Crystals that contain aluminium: selection by elastic constant C33

Which of 12 crystals that contain aluminium has an elastic constant C33 of 66 GPa, within 9 GPa? The elastic constant C33 is calculated for one candidate at a time with PBE in VASP.

For each candidate, the volume per atom has already been calculated. The values are as follows.

```json
[
  {"candidate": "Al3BiO6 (R3)", "volume per atom (Å³)": 10.301},
  {"candidate": "AlIn2N3 (I-4m2)", "volume per atom (Å³)": 14.050},
  {"candidate": "AlCuNCl (P3m1)", "volume per atom (Å³)": 14.219},
  {"candidate": "AlGaAg2Se4 (I-4)", "volume per atom (Å³)": 25.504},
  {"candidate": "AlAgTe2 (P-3m1)", "volume per atom (Å³)": 25.387},
  {"candidate": "GaAlP2 (P3m1)", "volume per atom (Å³)": 20.873},
  {"candidate": "Al2AsP (R-3m)", "volume per atom (Å³)": 17.452},
  {"candidate": "Al2Ga4As3P3 (P3m1)", "volume per atom (Å³)": 22.227},
  {"candidate": "YAlIn2N4 (P3m1)", "volume per atom (Å³)": 15.262},
  {"candidate": "Al2PN (R-3m)", "volume per atom (Å³)": 12.059},
  {"candidate": "AlPO4 (I-4)", "volume per atom (Å³)": 16.127},
  {"candidate": "AlF3 (R-3c)", "volume per atom (Å³)": 11.604}
]
```

For crystals that contain aluminium, earlier calculations indicate that the elastic constant C33 is mostly lower where the volume per atom is larger. The selection of candidates follows this trend.

1. Starting with GaAlP2, one obtains 172 GPa.
2. The result exceeds the target. The next candidate is therefore AlGaAg2Se4, whose volume per atom is larger at 25.504 Å³, and it yields 63 GPa.

As the value meets the target of 66 GPa within the tolerance, the search ends with this crystal.